### Shear strain between [110] and [001] as a handle on the mean nearest-neighbour distance of ZrAgSi2 (P4/nmm)

The goal is a mean nearest-neighbour distance of 2.671 Å, within 0.002 Å, for ZrAgSi2 (P4/nmm). The setting to adjust is the shear strain between [110] and [001], and each run uses PBEsol in VASP. The settings that can be run are 0, +1.8, +3.6 and +5.4 %, and nothing in between.

A first calculation at 0 % yields 2.688 Å.

Since the starting setting was an extreme one and its result came out too high, the search can only move in one direction. Trying +3.6 % gives 2.655 Å.

Drawing a straight line through the last two results gives an estimate of about +1.9 %. We run at +1.8 %, the nearest available setting, and get 2.671 Å.

This result lies within the tolerance, and the search ends here.

For reference, here are the runs just described, listed in the order in which they were done.

| strain (%) | mean nearest-neighbour distance (Å) |
|---|---|
| 0 | 2.688 |
| 3.6 | 2.655 |
| 1.8 | 2.671 |